### Searching crystals of three elements for a target effective electron mass

Which of 12 crystals of three elements has an effective electron mass of 0.313 mₑ, within 0.030 mₑ? We calculate the effective electron mass candidate by candidate with SCAN in VASP.

The following table gives the minimum direct gap of the candidates, as obtained in earlier calculations.

| candidate | minimum direct gap (eV) |
|---|---|
| Cs2PtCl6 (Fm-3m) | 2.4 |
| Al3SbAs2 (P3m1) | 1.1 |
| CaSeO4 (I4_1/a) | 4.2 |
| Nb2Pb4O9 (P-3m1) | 2.9 |
| B5As4P (R3m) | 2.9 |
| ZnPbTe2 (P-4m2) | 1.4 |
| YAlO3 (P3m1) | 3.8 |
| CsAu3S2 (P-3m1) | 2.4 |
| CsClO3 (R3m) | 5.9 |
| Al2CdS4 (spinel) | 3.0 |
| CsGeI3 (cubic perovskite) | 0.5 |
| HfSiO4 (Cmmm) | 2.4 |

The choice follows a trend seen in earlier results for crystals of three elements. Those with a larger minimum direct gap mostly also have a larger effective electron mass.

Candidate one is Al2CdS4, which yields 0.438 mₑ. The result lies above the target. We move to a smaller minimum direct gap and choose Cs2PtCl6 (2.4 eV), which yields 0.861 mₑ. The rule of thumb fails for Cs2PtCl6, so more than the minimum direct gap matters here. We go on with the search. Since the result is too high, we go to a smaller minimum direct gap: CsGeI3, at 0.5 eV, gives 0.084 mₑ. A straight line through the last two results puts the target at a minimum direct gap of about 1.1 eV. Among the remaining candidates Al3SbAs2 comes nearest (1.1 eV), and it gives 0.330 mₑ. The result lies within the tolerance. We take this crystal as the answer and end the search.